The aim of this experiment is to find the biaxial strain in the (100) plane at which Al4Ga3As6P (Cm) has a density of 4.139 g/cm³, with a tolerance of 0.010 g/cm³. The runs use PET-MAD-S 1.6 in UPET 0.3.1. We can perform runs at -2, -1, 0, +1 and +2 %, but at no other settings.

Starting at +2 %, the result is 4.081 g/cm³. The present result is too low, and stretching a crystal usually lowers its density. This points to +1 % as the next setting. There the value comes out at 4.143 g/cm³. The deviation from the target is now within the tolerance. The search therefore ends after two runs.